Tuning the lattice parameter a of BP (zinc blende) by share of P replaced by N

This section finds the share of P replaced by N at which the lattice parameter a of BP (zinc blende) comes to 3.9588 Å, within 0.0500 Å, using calculations with PBEsol in VASP. Calculations are available only at 0, 33.3, 66.7 and 100 %.

Starting at 33.3 %, the result is 4.2381 Å. That is too high. To find out which way the value moves, a second run is made at 0 %, and it gives 4.5211 Å.

By a linear estimate from the last two runs, the target lies at about 66 %. The closest setting that can be used is 66.7 %, and it gives 3.9400 Å. This meets the target of 3.9588 Å within the tolerance, which ends the search.